Searching crystals that contain bismuth for a wanted density of states near the Fermi level

We're looking through 8 crystals that contain bismuth for a density of states near the Fermi level of 0.27 states/eV per atom, with a tolerance of 0.01 states/eV per atom. The density of states near the Fermi level of each candidate is calculated with WC in Elk as we go. Just so it's clear where the structures come from, they had been relaxed with PBE beforehand, not with the method used for these values. What we have to start with is the mean atomic mass of each one:

| candidate | structure | mean atomic mass (u) |
|---|---|---|
| PbBi | R-3m | 208.1 |
| SnBi | I-4m2 | 163.8 |
| SnBi | R-3m | 163.8 |
| SnBi | NiAs type | 163.8 |
| GaBiN2 | R-3m | 76.7 |
| PbBi | P4/mmm | 208.1 |
| SnBi | Cmce | 163.8 |
| Cd2BiCl | P-6m2 | 117.3 |

Going by earlier results for crystals that contain bismuth, those whose mean atomic mass is higher mostly have a density of states near the Fermi level that is higher. That steers the next pick.

Starting with SnBi (I-4m2), we get a density of states near the Fermi level of 0.54 states/eV per atom. That is too high, so a crystal with a lower mean atomic mass comes next: Cd2BiCl, with a mean atomic mass of 117.3 u. It gives 0.27 states/eV per atom. That matches 0.27 states/eV per atom, so the search ends here after two runs.